Candidates come from a set of 14 crystals of four elements, and SevenNet-l3i5 calculations in SevenNet give the bulk modulus of each in turn until one reaches 151.71 GPa, within 9.00 GPa.

Earlier calculations provide the following values of the volume per atom for the candidates.

```
candidate    structure  volume per atom (Å³)
Ba2ScTaO6       P4/mmm                  14.5
TaNbAg2O6        Fm-3m                  12.9
RbNb4O5F        P4/mmm                  13.9
NbPt4W6Mo           Pm                  16.1
ZrHf2NbO8         Amm2                  11.4
AlGa2In2P5          Cm                  22.9
La4FeRu3Si4      I-42m                  21.2
Sr2CaSn3O9      P4/mmm                  13.7
BaSr2Ti3O9       P-3m1                  12.6
Zr3Hf2Ti3N8       P2/m                  11.2
MgAg2SnS4         Ama2                  24.6
Zr2HfNb2N5        I4mm                  11.7
SrCaRu2O6       P4/mmm                  12.4
Cd5HgSe3S3        P3m1                  28.2
```

Among crystals of four elements, a larger volume per atom mostly goes with a lower bulk modulus, according to earlier results. The search uses this to choose among the candidates.

1. For the first candidate, BaSr2Ti3O9, the calculation yields a bulk modulus of 164.35 GPa.
2. Too high, so we turn to Sr2CaSn3O9, whose volume per atom of 13.7 Å³ is larger. It gives 145.27 GPa.

The search therefore ends with this crystal as the one sought.